The question is which of 14 crystals of the Cu3Au type has a maximum zone-centre phonon frequency without LO shift of 193.13 cm⁻¹, within 5.00 cm⁻¹. The maximum zone-centre phonon frequency without LO shift is calculated one candidate at a time with PBEsol in SIESTA 5.4.2. Earlier calculations give the volume per atom for every candidate. The following table lists them.

| candidate | volume per atom (Å³) |
|---|---|
| Pt3Rh | 14.64 |
| YSn3 | 25.35 |
| Li3La | 26.25 |
| AuPt3 | 15.49 |
| ZrGa3 | 16.96 |
| TiNi3 | 11.13 |
| TiPt3 | 14.77 |
| NaPb3 | 28.85 |
| YPt3 | 16.80 |
| Ag3Hg | 17.51 |
| Ni3Au | 12.15 |
| TiPd3 | 14.39 |
| LuGa3 | 17.83 |
| InNi3 | 12.61 |

Earlier results for crystals of the Cu3Au type show that those with a larger volume per atom mostly have a lower maximum zone-centre phonon frequency without LO shift. This trend guides the choice of candidates.

1. First, NaPb3 is calculated. The result is 148.80 cm⁻¹.
2. Too low, so we move to a smaller volume per atom. The candidate is YSn3, at 25.35 Å³. The calculation yields 152.42 cm⁻¹.
3. This is too low. A crystal with a smaller volume per atom is next: LuGa3, with 17.83 Å³. It gives 195.32 cm⁻¹.

The tolerance is met by this crystal. The search took three runs in total.